### Effect of biaxial strain in the (0001) plane on the Fermi velocity of NiSb (NiAs type)

This search finds the biaxial strain in the (0001) plane that brings the Fermi velocity of NiSb (NiAs type) to 5.36 ×10⁵ m/s, with a tolerance of 0.03 ×10⁵ m/s. All runs were done with PBEsol in SIESTA. Only the settings -1, 0, +1 and +2 % can be used here, so any value in between has to be judged from these runs.

Starting at 0 %, we obtain 5.68 ×10⁵ m/s. Since the value is too high and one run says nothing about direction, we add a run at +2 %, which yields 5.38 ×10⁵ m/s. This falls inside the tolerance, so no further runs are needed. In total the search took two runs.